**Which of the films that contain lithium has the wanted electron affinity?**

This search looks among 11 films that contain lithium for an electron affinity of 2.950 eV within 0.200 eV. Candidates are taken one by one, and each is calculated with HSE06@PBE in GPAW. The structures were not relaxed with the method used for these calculations. They come from an earlier relaxation with PBEsol. The following table collects the band gap of the candidates, as obtained in earlier calculations.

| candidate | crystal structure | film | band gap (eV) |
|---|---|---|---|
| Li2Te(111) | antifluorite | 11.2 Å | 3.5 |
| LiAlBr4(100) | Cmmm | 16.8 Å | 2.0 |
| LiNbO3(11-20) | R3c | 10.3 Å | 5.1 |
| Li4TaAlO6(010) | Amm2 | 15.5 Å | 5.2 |
| Li3Sb(110) | Fm-3m | 11.5 Å | 1.4 |
| LiTaO3(11-20) | R3c | 10.3 Å | 5.3 |
| Li2TaNbO6(11-20) | R-3 | 7.7 Å | 4.7 |
| Na3LiS4(11-20) | P-6m2 | 8.6 Å | 2.4 |
| Li2HfF6(10-10) | P-31m | 4.3 Å | 9.4 |
| LiF(110) | rock salt | 4.3 Å | 7.7 |
| LiBiO3(11-20) | R-3c | 10.8 Å | 1.2 |

We can use a trend from earlier results for films that contain lithium: those with a larger band gap mostly show a smaller electron affinity.

1. First, LiAlBr4(100) is calculated, with a result of 4.976 eV.
2. Because the last result is too high, the next choice is Li2TaNbO6(11-20), a crystal with a larger band gap (4.7 eV). It gives 3.399 eV.
3. From a straight line through the two most recent results, the target corresponds to a band gap of about 5.5 eV. The closest remaining crystal is LiTaO3(11-20) (5.3 eV), with a result of 2.702 eV.
4. A linear estimate from the last two results places the target near a band gap of 5.1 eV. The nearest remaining candidate is LiNbO3(11-20) (5.1 eV), which yields 3.081 eV.

This crystal therefore meets the target of 2.950 eV, and the search is complete.